We search for the strain along [1-100] under uniaxial stress at which the volume per atom of MoN (WC type) equals 9.86 Å³ within 0.01 Å³, using PBEsol in VASP. Runs can only be done at -2, -1, 0, +1 and +2 %. Nothing in between is available.

The first run, at -2 %, gives 9.81 Å³. The value so far is too low. Since stretching a crystal usually gives it more volume, the next run moves to 0 %, which gives 9.91 Å³.

A straight line through the last two runs reaches the target at about -1.0 %. The nearest available setting is -1 %, which gives 9.86 Å³. This lies within the tolerance, and the search ends.